Among 12 crystals of space group R3m, the search looks for a minimum direct gap of 2.11 eV, within 0.10 eV. Each candidate is calculated in turn with HSE03 in VASP 6.6.1. Before these calculations, each structure was relaxed with PBE.

The candidates and their known mean atomic masses:

| candidate | mean atomic mass (u) |
|---|---|
| KNaNb2O6 | 34.39 |
| HgCdTe2 | 142.05 |
| Al3In2P5 | 46.55 |
| Ga3In2P5 | 59.37 |
| BeSnAs2 | 69.39 |
| Al3In2Sb5 | 91.94 |
| Al3In2As5 | 68.52 |
| Al5As2P3 | 37.77 |
| LiCuHBr | 37.85 |
| CdZnS2 | 60.48 |
| In2AsP | 83.88 |
| BaTiO3 | 46.64 |

The choice is guided by earlier results for crystals of space group R3m: where the mean atomic mass is higher, the minimum direct gap is mostly smaller.

For HgCdTe2, the first candidate, the result is 0.24 eV. That is too low, so a crystal with a lower mean atomic mass is next: Al3In2Sb5, at 91.94 u. It gives 0.95 eV. Below the target. A lower mean atomic mass is tried with Al3In2As5 (68.52 u), which gives 1.15 eV. To bring the value up, Al3In2P5 follows, whose mean atomic mass of 46.55 u is lower. Result: 2.27 eV. A straight line through the last two results puts the target at a mean atomic mass of about 49.69 u. Of those left, BaTiO3 comes nearest (46.64 u) and gives 4.28 eV. The rule of thumb fails for BaTiO3, whose result moved off target. Since mean atomic mass is not all that counts, more candidates follow. Since the value is too high, we pick CdZnS2, whose mean atomic mass is higher at 60.48 u. The result is 2.17 eV. The match to 2.11 eV identifies this crystal as the one sought. Six runs were made in all.